**The lattice parameter a of InN (zinc blende) as a function of pressure**

Calculations with PBEsol, performed in the unnamed code, are used to determine the pressure at which the lattice parameter a of InN (zinc blende) equals 4.8828 Å to within 0.0070 Å. Calculations are available only at the following settings: 0, 5, 10 and 15 GPa.

The search begins at 0 GPa, where the result is 4.9866 Å.
The result up to this point is too high. Given that pressure usually shortens the lattice parameters, the setting 5 GPa is examined next. It gives 4.9303 Å.
The last two results, joined by a straight line, point to about 9.2 GPa. Calculation at the nearest available setting, 10 GPa, returns 4.8819 Å.
This is within the tolerance around the target, and no further runs are needed. The search required three runs in total.